Finding a suitable defect formation energy among gallium vacancies

One by one, 9 gallium vacancies are calculated with PBE in VASP, with the goal of finding a defect formation energy of 2.077 eV within 0.200 eV.

For each candidate, the table below lists the outward shift of the neighbours obtained in earlier calculations.

```
candidate   crystal structure                                                                defect  mean outward shift of neighbours (Å)
AlGa2Sb2As                 Cm                  Ga vacancy (next to 1 As and 3 Sb), cell of 35 atoms                                 -0.24
GaInSbAs                 P3m1                           Ga vacancy (next to 4 As), cell of 31 atoms                                 -0.11
Ga2In3As4P                R3m                            Ga vacancy (site 1 of 2), cell of 29 atoms                                 -0.20
Ga4GeO8                  C2/m                            Ga vacancy (6-fold site), cell of 25 atoms                                  0.16
GaB3P4                  P-43m                                          Ga vacancy, cell of 31 atoms                                 -0.20
Ga4AsP3                 P-43m                                          Ga vacancy, cell of 31 atoms                                 -0.12
GaInAsP                   R3m                                          Ga vacancy, cell of 27 atoms                                 -0.20
ZnGa2Te4                  I-4                            Ga vacancy (site 2 of 2), cell of 34 atoms                                 -0.49
GaInN2                   P3m1  Ga vacancy, −1% biaxial strain in the (0001) plane, cell of 35 atoms                                  0.32
```

Within gallium vacancies, earlier results link a larger outward shift of the neighbours to a higher defect formation energy in most cases, which offers a guide for the search.

1. The search starts with the Ga vacancy in Ga4AsP3, whose defect formation energy is found to be 3.999 eV.
2. As the value is too high, the next candidate should have a smaller outward shift of the neighbours. For the Ga vacancy in AlGa2Sb2As, with -0.24 Å, the calculation gives 2.195 eV.

The search thus ends with this crystal, which matches the target of 2.077 eV within the tolerance. In total it took two runs.